For 9 crystals that contain chromium, the density of states near the Fermi level is computed candidate by candidate with PBEsol in FLEUR until one reaches 0.60 states/eV per atom within 0.02 states/eV per atom. The calculations used structures relaxed at the LDA level.

Prior values of mean atomic mass for every candidate are given in the table below.

| candidate | mean atomic mass (u) |
|---|---|
| Cr3Co3Ir2 (P-6m2) | 89.7 |
| TaCrWC (P-3m1) | 107.2 |
| Cr3Fe3Ir2 (P-6m2) | 88.5 |
| NbCr2Al2MoC2 (P3m1) | 46.4 |
| TaNbCr2Al2C2 (P3m1) | 57.0 |
| MnCr3Si4 (R3) | 40.4 |
| VCrO4 (Cmmm) | 27.8 |
| Mn3Cr3Ir2 (P-6m2) | 88.2 |
| MnCrGa2 (Heusler) | 61.6 |

Previous results for crystals that contain chromium establish a tendency for the density of states near the Fermi level to be higher where the mean atomic mass is higher. The search makes use of this.

1. The search starts with Mn3Cr3Ir2: 1.18 states/eV per atom.
2. The next candidate, VCrO4, has a lower mean atomic mass of 27.8 u, chosen because the last result was too high. Its result is 0.34 states/eV per atom.
3. A straight line through the last two results places the target at a mean atomic mass of about 46.5 u. The closest remaining candidate is NbCr2Al2MoC2 (46.4 u), which gives 0.59 states/eV per atom.

With this result, the crystal matching the target of 0.60 states/eV per atom is found.